# Which of the crystals that contain magnesium reaches a target bulk modulus

Using PET-OMAD-S in UPET 0.3.1, we calculate the bulk modulus of 11 crystals that contain magnesium one after another until one reaches 74.28 GPa within 4.00 GPa. The table below lists the volume per atom of each candidate from earlier calculations.

| candidate | structure | volume per atom (Å³) |
|---|---|---|
| Mg4SiGe2SnN8 | P1 | 12.006 |
| MgZnCu6 | P4/mmm | 12.256 |
| Mg3W2 | Fmmm | 17.276 |
| MgHgS2 | P4/mmm | 19.025 |
| MgGeTeSe | P4/mmm | 23.295 |
| Mg2Zn2Te3S | Cm | 27.833 |
| MgTiB4 | Pmmm | 8.850 |
| MgZnSn2O6 | R3 | 11.385 |
| Mg2Zn4Te3S3 | Cm | 24.774 |
| CaMgCdSb2 | P3m1 | 27.669 |
| MgV2O6 | C2/m | 13.113 |

Among crystals that contain magnesium, a larger volume per atom mostly goes with a lower bulk modulus in earlier results. We use this trend to choose the next candidate.

The first candidate, MgGeTeSe, gives 57.72 GPa.

This is too low, so we turn to a crystal with a smaller volume per atom: MgHgS2, with 19.025 Å³, gives 76.75 GPa.

The result identifies this crystal as the one sought.